Goal: the pressure at which the mean nearest-neighbour distance of Ga3Sb2P (P3m1) reaches 2.4912 Å, within 0.0020 Å. Calculations with r2SCAN+D3(BJ) in GPAW answer this. At present, runs can be done only at 0, 1.5, 3 and 4.5 GPa.

At 0 GPa, the first run gives 2.5071 Å.
It is known that pressure usually brings the atoms closer together. With the value too high, the next setting is 3 GPa, and it gives 2.4756 Å.
A linear estimate from the last two runs puts the target near 1.5 GPa. We run at 1.5 GPa, the closest available setting, and get 2.4905 Å.
The target, 2.4912 Å, is met within tolerance. Search complete.